Searching among crystals of 5 elements for a target minimum direct gap

Which of 12 crystals of 5 elements has a minimum direct gap of 1.90 eV, to within 0.10 eV? To answer this, the minimum direct gap is calculated with PBE0 in VASP for one candidate at a time. The structures used here are those obtained from a previous relaxation with r2SCAN. The following table lists the candidates together with their known mean atomic mass.

```
candidate      structure  mean atomic mass (u)
SnH5CI3N2           Amm2                 45.37
Mg2BeCd2HgSe6         Pm                 79.74
KLaHfTiO6          F-43m                 50.04
ZnCu2SnSeS3           P1                 60.79
LaAg2SbSe2O2        P4mm                 83.29
NaLaHfTiO6         F-43m                 48.43
LaInAg2Se2O2        P4mm                 82.43
ScInSiGeO7            P1                 33.86
ScAlGaInAs4           Pm                 69.52
LaAg2BiSe2O2        P4mm                 94.20
BaSrHfTiO6          Pmmm                 54.73
Ta2NbTl3B2O12       Amm2                 64.08
```

For crystals of 5 elements, earlier results suggest that a higher mean atomic mass usually accompanies a smaller minimum direct gap, and the candidates are chosen with this in mind.

1. SnH5CI3N2 is calculated first and gives 2.04 eV.
2. Since the value exceeds the target, the next candidate should have a higher mean atomic mass. The choice falls on KLaHfTiO6 (50.04 u), which gives 4.64 eV.
3. For KLaHfTiO6, the value departs from the target rather than approaching it. This shows that the mean atomic mass is not all that matters, and further candidates are considered. Being too high, this value points to a crystal with a higher mean atomic mass. Mg2BeCd2HgSe6, with 79.74 u, is calculated next and gives 2.75 eV.
4. Drawing a straight line through the two most recent results, the target corresponds to a mean atomic mass of approximately 93.10 u. The closest remaining candidate is LaAg2BiSe2O2, at 94.20 u, which gives 1.97 eV.

This crystal is therefore the one sought, and the search ends.